## TaNbP2 (Imm2): biaxial strain in the (010) plane needed for a chosen minimum optical phonon frequency

Goal: find the biaxial strain in the (010) plane at which the minimum optical phonon frequency of TaNbP2 (Imm2) reaches 167.6 cm⁻¹, within 0.5 cm⁻¹. Calculations with r2SCAN in VASP 6.6.1 answer this. Calculations are available at -3, -2, -1 and 0 % and at no other settings.

The first run, at 0 %, gives 161.0 cm⁻¹. The first run used an extreme setting and gave a value that is too low, so only settings on one side remain. Next is −2 %, which gives 167.6 cm⁻¹. This is within the tolerance, so the search ends.